Among 10 crystals that contain lanthanum, a crystal is sought whose formation energy lies within 0.100 eV/atom of -1.131 eV/atom. The formation energy is obtained candidate by candidate from PBEsol calculations in VASP. The table below records the volume per atom of the candidates, taken from earlier calculations.

\begin{tabular}{lrr}
\hline
candidate & structure & volume per atom (Å³) \\
\hline
LaIrGe3 & I4mm & 19.56 \\
LaRhAs & I4\_1md & 21.38 \\
LaScInN3 & Imm2 & 14.44 \\
La2Ga8Co & P4/mmm & 19.17 \\
LaLuO3 & C2/m & 14.40 \\
LaLu3O6 & P3m1 & 13.41 \\
Li4LaNbN4 & P2/m & 11.09 \\
LaCoO3 & R-3c & 10.79 \\
CaLaIn2 & I4/mmm & 28.44 \\
LiLaTi2O6 & I-42m & 11.14 \\
\hline
\end{tabular}

Within crystals that contain lanthanum, earlier results suggest that the formation energy is mostly higher where the volume per atom is larger. The candidates are chosen with this in mind.

The search started from LaLuO3, for which the calculated formation energy is -3.506 eV/atom. Because the result is too low, a candidate with a larger volume per atom followed, namely CaLaIn2 with 28.44 Å³. The calculated value is -0.536 eV/atom. As the value is too high, the search moved to a smaller volume per atom, taking LaRhAs (21.38 Å³). The outcome was -1.140 eV/atom. This crystal meets the requirement, and the search is accordingly closed.